At what pressure does the lattice parameter c of Fe8Co7Ni (P4/mmm) reach 22.599 Å within 0.020 Å? Runs with PBE in VASP 6.6.1 settle this. Calculations are available only at 0, 3, 6 and 9 GPa, so the answer must be chosen from these settings.

The first run, at 0 GPa, gives 22.731 Å. The value so far is too high. Since pressure usually shortens the lattice parameters, the next run uses 3 GPa, which gives 22.612 Å. The result is within the tolerance, which ends the search after two runs.